BN (zinc blende): volume per atom against share of N replaced by P

The task is to find the share of N replaced by P for which the volume per atom of BN (zinc blende) equals 8.644 Å³, allowing 0.300 Å³. Runs are done with PET-MAD-S 1.6 in UPET. Only 0, 25, 50, 75 and 100 % can be run, and nothing else is available.

Starting at 0 % gives 5.856 Å³. A value below the target at the end of the range leaves only one direction open. The run with 25 % comes next and gives 7.431 Å³. The last two runs, joined by a straight line, meet the target at roughly 44 %. Using 50 %, the nearest available, gives 8.793 Å³. Inside the tolerance, so search finished. Total: three runs.